Required shear strain between [010] and [001] for a target minimum direct gap in AlGaSbP (Pmm2)

This memo tracks a search on AlGaSbP (Pmm2). The shear strain between [010] and [001] is varied until the minimum direct gap is 0.66 eV within 0.01 eV. All runs use GLLB-SC in GPAW 26.7.0. Before these calculations, the structures were relaxed with PBEsol. We can run at 0, +2.25, +4.5 and +6.75 % and at no other setting.

Run 1 at 0 % gives 0.82 eV. Too high on the first run, which used an end setting. The remaining settings all lie on one side. Next: +4.5 %. Result: 0.78 eV. Right direction, too small a step. We go on to +6.75 %. Result: 0.66 eV. The target was 0.66 eV. This result is within the tolerance, so the search stops.